Here we search 12 crystals of four elements for a longitudinal speed of sound of 5.85 km/s, allowing 0.10 km/s. The calculations use PET-OMAD-S in UPET 0.3.1 and treat one candidate at a time.

Below, the candidates are listed with their mean atomic mass, which we know beforehand.

```
candidate             mean atomic mass (u)
MgPbSeS (R3m)                        85.63
NbV3SiC3 (Immm)                      38.73
Cs2AgAsBr6 (Fm-3m)                   92.80
Y3Sc2InP6 (P3m1)                     54.77
Si2Ge4SnPb (I-4)                     84.07
GaAgHg2S4 (Pmn2_1)                   88.38
Al2Ag2Se3S (C2)                      67.33
ZnSiAsP (I2_12_12_1)                 49.84
Cu4Bi3SbS8 (Pm)                      78.71
W2MoS6O3 (Cmmm)                      58.67
ZnSnSbP (Cc)                         84.21
Li4ZnCd3As4 (P-43m)                  60.84
```

For crystals of four elements, earlier results suggest a simple trend: the mean atomic mass and the longitudinal speed of sound tend to move in opposite directions, so a higher mean atomic mass mostly means a lower longitudinal speed of sound. We let this trend guide the search. We begin with ZnSnSbP, which gives 4.15 km/s. That lies below the target, so we look for a lower mean atomic mass. The choice is Li4ZnCd3As4, whose mean atomic mass is 60.84 u, and the result is 4.28 km/s. The result is below the target. We therefore choose a candidate with a lower mean atomic mass, namely ZnSiAsP at 49.84 u, and obtain 5.86 km/s. With this, the target of 5.85 km/s is met, and the search among the crystals ends.